**Selecting among crystals that contain magnesium by formation energy**

We screened 12 crystals that contain magnesium for a formation energy of −0.90 eV/atom, within 0.10 eV/atom, by calculating one candidate at a time with MACE-MPA-0+D3(BJ) in MACE. The mean nearest-neighbour distance of each candidate, known from earlier calculations, is listed below.

```
candidate            mean nearest-neighbour distance (Å)
MgZn3SeS3 (Amm2)                                    2.35
Sr2MgB2O6 (C2/m)                                    1.67
MgZnCdSe3 (P3m1)                                    2.53
Mg2Al2Te2S3 (P-3m1)                                 2.42
LaMg2TaO6 (C2/m)                                    2.01
MgCdTe2 (P3m1)                                      2.80
Mg2SiGeO6 (Cm)                                      1.82
MgSiO3 (C2/c)                                       1.70
MgIn4CdO8 (F-43m)                                   2.14
Ca3MgSi2 (Pn-3m)                                    2.98
Mg6SiGeSn (Imm2)                                    2.74
Mg2SnS3 (Immm)                                      2.59
```

Earlier results for crystals that contain magnesium showed that those with a larger mean nearest-neighbour distance mostly had a higher formation energy. This trend guided the choice of candidates.

For MgIn4CdO8, calculated first, the formation energy came out as −1.87 eV/atom.

Since the value fell short of the target, the next candidate was chosen with a larger mean nearest-neighbour distance. The calculation for MgZnCdSe3 (2.53 Å) yielded −0.82 eV/atom.

With −0.82 eV/atom, MgZnCdSe3 satisfied the target, and the search ended after two runs.